### A set transverse speed of sound sought among crystals of space group I-4m2

Of 12 crystals of space group I-4m2, one was sought with a transverse speed of sound of 2.581 km/s, within 0.080 km/s. The transverse speed of sound was calculated candidate by candidate, using PBEsol in VASP 6.6.1.

For each candidate the volume per atom had been calculated before. The table gives these values.

| candidate | volume per atom (Å³) |
|---|---|
| Cd2HgSeS2 | 26.2 |
| Zn2CdTe2Se | 27.9 |
| HfTiSi2S8 | 19.6 |
| MgHg2SeS2 | 25.5 |
| AlB2Sb3 | 21.4 |
| Mg4CdS5 | 23.0 |
| Zn3Se2S | 21.3 |
| TiSi2C3 | 11.2 |
| MgScS2I | 26.2 |
| Sc2AgAsSe2 | 26.9 |
| ZnCd2Te2S | 28.8 |
| Al2InAsP2 | 22.8 |

Among crystals of space group I-4m2, a larger volume per atom had mostly gone with a lower transverse speed of sound in earlier results. The search was steered by this. The first crystal calculated was HfTiSi2S8, with a result of 3.486 km/s. Too high, so a crystal with a larger volume per atom was taken next: Mg4CdS5 (volume per atom 23.0 Å³). It gave 2.590 km/s. That matched the target of 2.581 km/s within the tolerance, and the search among crystals stopped here.